### The maximum zone-centre phonon frequency without LO shift of crystals that contain selenium and the selection of a candidate

The question here is which of 10 crystals that contain selenium has a maximum zone-centre phonon frequency without LO shift of 434.71 cm⁻¹, within 7.00 cm⁻¹. The maximum zone-centre phonon frequency without LO shift is calculated for one candidate at a time with PET-MAD-S 1.6+D3(BJ) in UPET. For each candidate, the mean nearest-neighbour distance is already known from earlier calculations and is given in the following table.

\begin{tabular}{lrr}
\hline
candidate & structure & mean nearest-neighbour distance (Å) \\
\hline
InSbTe2Se & Cm & 2.85 \\
Ga7InTe3Se5 & P3m1 & 2.51 \\
W4Se5O3 & Cm & 2.24 \\
ZrHf3Se3S5 & Pm & 2.57 \\
Hf3Se2S4 & C2/m & 2.56 \\
Sn2Se3S & C2/m & 2.64 \\
HfSn3SeS7 & P3m1 & 2.57 \\
Cd6TeSe2S3 & Cm & 2.58 \\
AlSe & C2/m & 2.45 \\
Al4TeSe2S & R3m & 2.47 \\
\hline
\end{tabular}

For crystals that contain selenium, earlier results indicate that a larger mean nearest-neighbour distance usually comes with a lower maximum zone-centre phonon frequency without LO shift. The search uses this as a guide.

A first calculation for Ga7InTe3Se5 yields 305.75 cm⁻¹. The result is too low, so the next candidate should have a smaller mean nearest-neighbour distance: W4Se5O3, at 2.24 Å, which gives 575.82 cm⁻¹. The last two results, joined by a straight line, point to a mean nearest-neighbour distance of about 2.38 Å. With 2.45 Å, AlSe comes closest of the remaining candidates. Its result is 452.46 cm⁻¹. Drawing a straight line through the last two results places the target near a mean nearest-neighbour distance of 2.48 Å. The closest remaining candidate is Al4TeSe2S, with 2.47 Å, which yields 450.88 cm⁻¹. Taken together, the four runs narrow the expected mean nearest-neighbour distance of the wanted crystal to the range between 2.47 Å and 2.51 Å, with 434.71 cm⁻¹ as the aim. None of the candidates not yet tried lies in that range, so the search stops here. The closest value obtained was 450.88 cm⁻¹, for Al4TeSe2S.